Calculations with PET-OMat-S, run in UPET, are used to locate the share of Zn replaced by Mg at which the volume per atom of Zn4Cd4Te5Se3 (Pm) comes to 32.0 Å³, with a tolerance of 0.1 Å³. Calculations are available at 0, 25, 50, 75 and 100 % and at no other settings.

Starting at 50 % gives a value of 31.5 Å³. This is too low. Since a single run does not show in which direction to move, a second run is made at 100 %. It gives 32.6 Å³. The linear estimate from the last two runs is about 73 %, and the nearest available setting, 75 %, yields 32.1 Å³. The target of 32.0 Å³ is thereby met within the tolerance, after three runs in all.